Which of 9 crystals that contain aluminium has a shear modulus of 32.13 GPa, within 4.00 GPa? To answer this, the shear modulus is calculated for one candidate at a time with PET-MAD-S 1.6 in UPET.

The table below gives the formation energy of each candidate, taken from earlier calculations.

```
candidate	structure	formation energy (eV/atom)
Nb6AlGa	P-4m2	-0.24
KNa3Al2In2	P-4m2	-0.04
AlGa2N3	P3m1	-1.00
Al4Rh3Ru	Im-3m	-1.09
Al3In3Sb4P2	P3m1	-0.29
Al2Ga2InAs5	R3m	-0.48
AlGaIn4Sb6	Cm	-0.23
MgAl7	R-3m	0.02
Li2AlIn	Heusler	-0.20
```

Earlier results for crystals that contain aluminium show that those with a higher formation energy mostly have a lower shear modulus. This trend, which holds for crystals that contain aluminium, guides the choice of candidates.

The first calculation, for AlGa2N3, yields 117.43 GPa.

This is too high, so the next candidate has a higher formation energy: AlGaIn4Sb6, with −0.23 eV/atom. It gives 23.18 GPa.

The last two results, taken on a straight line, point to a formation energy of about −0.30 eV/atom. Of those still untried, Al3In3Sb4P2 (−0.29 eV/atom) lies closest, and it gives 25.59 GPa.

That falls short, so the next candidate is Al2Ga2InAs5, with a lower formation energy of −0.48 eV/atom. The calculation gives 36.54 GPa.

The search was closed after four runs without a match. On the results so far and the rule guiding the search, the crystal sought should have a formation energy between −0.48 eV/atom and −0.29 eV/atom, yet none of the untried candidates falls within that interval. The closest value found was that of Al2Ga2InAs5, at 36.54 GPa.